## The strain along [0001] under uniaxial stress required for a target birefringence of Mg2ZnO3 (P-3m1)

Which strain along [0001] under uniaxial stress gives Mg2ZnO3 (P-3m1) a birefringence of -0.0263, within 0.0010? Runs with RPBE+D4 in the unnamed code settle the question. Calculations are available only at the following settings: -3.6, -2.4, -1.2 and 0 %.

A first run is made at 0 %. It gives -0.0181.

A value that is too high at an extreme setting leaves one direction open. The search moves to −1.2 %, which gives -0.0259.

The result meets the target of -0.0263 within the tolerance, so no further run is needed. The search took two runs.